**What biaxial strain in the (111) plane gives CuPd (CsCl type) the mean nearest-neighbour distance we want?**

At which biaxial strain in the (111) plane does the mean nearest-neighbour distance of CuPd (CsCl type) reach 2.544 Å, give or take 0.002 Å? Calculations with PBEsol in CP2K 2026.2 can answer that. The choice is limited to the settings that can actually be calculated, namely -1.5, -1, -0.5 and 0 %.

To begin with, a run at 0 % gives 2.575 Å. Physics gives a clear hint here, since stretching a crystal usually moves its atoms apart. As the value so far is too high, the next step is -0.5 %, which yields 2.564 Å. A linear estimate from the last two runs points to about -1.41 %. The nearest setting we can use is -1.5 %, and it gives 2.544 Å. This is close enough to the target of 2.544 Å, and the search stops.

Here is the full list of runs, set out in the order in which they were made.

```
strain (%)  mean nearest-neighbour distance (Å)
0                                         2.575
-0.5                                      2.564
-1.5                                      2.544
```